**Picking a crystal by its Fermi velocity from elemental crystals**

Which of 11 elemental crystals has a Fermi velocity of 2.0 ×10⁵ m/s, within 0.4 ×10⁵ m/s? The Fermi velocity is calculated with revPBE in ABINIT, one candidate at a time. Earlier calculations give the following mean nearest-neighbour distances for the candidates.

| candidate | structure | mean nearest-neighbour distance (Å) |
|---|---|---|
| Nb | hcp | 2.8847 |
| Cd | hcp | 3.1118 |
| Ta | bcc | 2.8866 |
| Ta | fcc | 2.9979 |
| Sr | bcc | 4.2043 |
| Li | fcc | 3.1024 |
| Mo | bcc | 2.7463 |
| As | Pm-3m | 2.7468 |
| Sc | hcp | 3.2536 |
| Si | Pm-3m | 2.5405 |
| W | bcc | 2.7644 |

The mean nearest-neighbour distance serves as a guide here, since earlier results for elemental crystals show that a larger mean nearest-neighbour distance mostly comes with a lower Fermi velocity.

First run: As, giving 15.6 ×10⁵ m/s. The result is above the target. We move to a larger mean nearest-neighbour distance and take Sc (3.2536 Å), which gives 2.2 ×10⁵ m/s. This is the crystal that was looked for. Total: two runs.